Calculations with PET-OMat-S in UPET are used to locate the pressure at which the density of Co2Ni2RuSi10 (R3m) reaches 5.253 g/cm³ to within 0.020 g/cm³. Runs are limited to 0, 3, 6 and 12 GPa, and no intermediate settings are available.

The initial calculation at 0 GPa yields 5.072 g/cm³. Physically, pressure raises the density. As the value so far is too low, the next run was made with 3 GPa, which yields 5.166 g/cm³. A linear estimate from the last two results places the target near 5.8 GPa. We therefore run at 6 GPa, the closest available setting, and obtain 5.252 g/cm³. With 5.252 g/cm³ at 6 GPa, the target is reached, and the search stops after three runs.